We search 9 nitrogen-doped crystals for a crystal with a substitution energy of 1.2 eV, accepting deviations up to 0.2 eV. Each candidate is calculated separately with PET-OMat-S in UPET 0.3.1. The following table lists the change in volume per atom of each candidate, as known from earlier calculations.

```
candidate  crystal structure                                                              defect  change in volume (%)
C                    diamond  N-doped, +0.5% biaxial strain in the (111) plane, cell of 32 atoms                 -0.15
CaC2                    C2/c                                           N-doped, cell of 24 atoms                 -0.68
MgZnTe2                 P3m1                                           N-doped, cell of 36 atoms                 -4.85
NaLuS2                  R-3m                                           N-doped, cell of 28 atoms                 -2.09
Si2GeC                  P3m1                                           N-doped, cell of 36 atoms                  0.59
HfNbC2                 P-6m2                                           N-doped, cell of 36 atoms                 -0.30
In4AsP3                   Pm                                           N-doped, cell of 32 atoms                 -2.95
Si3GeC4                 P3m1                                           N-doped, cell of 32 atoms                 -0.80
PtSnS                  P2_13                                           N-doped, cell of 24 atoms                 -2.60
```

The choice of candidate follows a trend seen in earlier results for nitrogen-doped crystals: where the change in volume per atom is larger, the substitution energy is mostly lower.

The calculation for N-doped CaC2, the first candidate, yields -1.6 eV.

This is too low, so the next candidate should have a smaller change in volume per atom. We choose N-doped In4AsP3, whose change in volume per atom is -2.95 %, and obtain 1.2 eV.

This crystal thus meets the target within the tolerance, which concludes the search after two runs.